We're looking among 11 crystals of three elements for one with a bulk modulus of 138.13 GPa, give or take 5.00 GPa. Each candidate is calculated with MACE-MPA-0+D3(BJ) in MACE, one after the other.

From earlier calculations, we already know the mean nearest-neighbour distance of each candidate:

<table>
<tr><th>candidate</th><th>structure</th><th>mean nearest-neighbour distance (Å)</th></tr>
<tr><td>Si2CO6</td><td>C2</td><td>1.4926</td></tr>
<tr><td>Hf2SO</td><td>P-6m2</td><td>2.3721</td></tr>
<tr><td>Sc3InN4</td><td>Cmmm</td><td>2.2308</td></tr>
<tr><td>Mg3Zn2Se5</td><td>I4/mmm</td><td>2.6775</td></tr>
<tr><td>Bi2SeS2</td><td>P2/m</td><td>2.8039</td></tr>
<tr><td>ScAlO3</td><td>Cm</td><td>1.8818</td></tr>
<tr><td>GaAgCl4</td><td>C2/m</td><td>2.4317</td></tr>
<tr><td>Hf2SeS3</td><td>P3m1</td><td>2.5546</td></tr>
<tr><td>Mg5Zn3Se8</td><td>R3m</td><td>2.6744</td></tr>
<tr><td>CuAgS</td><td>Cmcm</td><td>2.3142</td></tr>
<tr><td>Sb2Te2Se</td><td>R3m</td><td>2.9512</td></tr>
</table>

The choice is guided by earlier results for crystals of three elements, in which a larger mean nearest-neighbour distance mostly came with a lower bulk modulus.

The first candidate is Mg3Zn2Se5, which gives 73.87 GPa. We're under the target, so the next candidate should have a smaller mean nearest-neighbour distance. CuAgS has 2.3142 Å, and it comes out at 39.03 GPa. Against what the rule of thumb suggests, CuAgS takes us further from the target, which shows the mean nearest-neighbour distance isn't the whole story. Since that's too low, we look for a smaller mean nearest-neighbour distance. For ScAlO3 the mean nearest-neighbour distance is 1.8818 Å, and the result is 134.96 GPa. This result falls within the tolerance, which makes this crystal the one being looked for.